### A wanted electron affinity among films with (11-20) faces: work so far

Among 12 films with (11-20) faces, I am looking for one with an electron affinity of 4.0 eV, within 0.1 eV. I calculate the electron affinity one candidate at a time with HSE06 in VASP. I did not relax the structures in this step. They come from an earlier relaxation with LDA.

For each candidate, the band gap from earlier calculations is listed below.

| candidate | crystal structure | film | band gap (eV) |
|---|---|---|---|
| CdHgSeS(11-20) | P3m1 | 4.2 Å | 2.8 |
| Sr2CaF6(11-20) | P-3m1 | 7.9 Å | 7.2 |
| YScAlN3(11-20) | P3m1 | 9.5 Å | 2.0 |
| CaBe2As2(11-20) | P-3m1 | 9.5 Å | 1.6 |
| NaLuS2(11-20) | R-3m | 7.6 Å | 3.6 |
| AlGaPN(11-20) | P3m1 | 8.6 Å | 2.1 |
| Hg3TeS2(11-20) | P3m1 | 8.5 Å | 1.4 |
| Si2Ge2SnC(11-20) | P3m1 | 3.8 Å | 1.2 |
| Al3BAs4(11-20) | R3m | 7.7 Å | 1.5 |
| Li5Br2Cl3(11-20) | R-3m | 7.2 Å | 5.8 |
| Zn2AsBr(11-20) | R3m | 6.1 Å | 2.3 |
| Al3GaAsP3(11-20) | R3m | 3.9 Å | 2.8 |

Earlier results for films with (11-20) faces indicate that the electron affinity tends to be smaller when the band gap is larger, so I chose candidates with this in mind.

The first calculation, for Hg3TeS2(11-20), gives 4.2 eV. The value is above the target. I therefore chose CaBe2As2(11-20), with its larger band gap of 1.6 eV, and got 2.7 eV. The value is below the target. I therefore chose Al3BAs4(11-20), with its smaller band gap of 1.5 eV, and got 4.0 eV. This crystal is the one that matches the target of 4.0 eV, so the search is complete.